# Screening crystals that contain oxygen by band gap

The task: find, among 13 crystals that contain oxygen, a crystal whose band gap is 5.04 eV, within 0.10 eV. Each candidate gets its own HSE03 calculation in VASP 6.6.1. All structures here are relaxed beforehand with PBEsol.

For each candidate, the table gives the known mean atomic mass.

| candidate | structure | mean atomic mass (u) |
|---|---|---|
| RuBiO3 | cubic perovskite | 71.61 |
| K3NaTe2O8 | P-3m1 | 37.39 |
| Ba2TaBiO6 | R-3 | 76.06 |
| Lu2Ti2O7 | Fd-3m | 50.70 |
| Ba2Sc4ZrTiO12 | Pm | 39.28 |
| LaCuSeO | P4/nmm | 74.36 |
| ZrHf2Si3O12 | P1 | 40.25 |
| MgO | rock salt | 20.15 |
| Sc2Ti2O7 | C2/m | 27.06 |
| ZnSiO3 | Pnma | 28.29 |
| SiGeSn2O8 | Cmm2 | 38.84 |
| YScSi2O7 | C2/c | 27.46 |
| BaSrZrHfO6 | P4/nmm | 59.07 |

The choice follows a trend seen in earlier results for crystals that contain oxygen. Those with a higher mean atomic mass mostly have a smaller band gap.

The first candidate is K3NaTe2O8. It gives 3.99 eV. Too low. A lower mean atomic mass should help, so we try Sc2Ti2O7 (27.06 u) and get 5.09 eV. This is the crystal we are looking for, so the search stops here.